For Cd4Te3Se (P3m1), the density depends on the biaxial strain in the (0001) plane. The search seeks a density of 5.461 g/cm³, within 0.010 g/cm³. The calculations use CP2K with PBE. The possible settings are -2, -1, 0, +1 and +2 %. Values between them were not calculated.

A first calculation at -2 % yields 5.524 g/cm³. The result so far was too high. Since stretching a crystal usually lowers its density, the next run used 0 %. It gave 5.387 g/cm³.

A linear estimate from the last two runs puts the target near -1.1 %. The closest setting is -1 %, which gives 5.454 g/cm³. The result lies within the tolerance. No further runs were needed.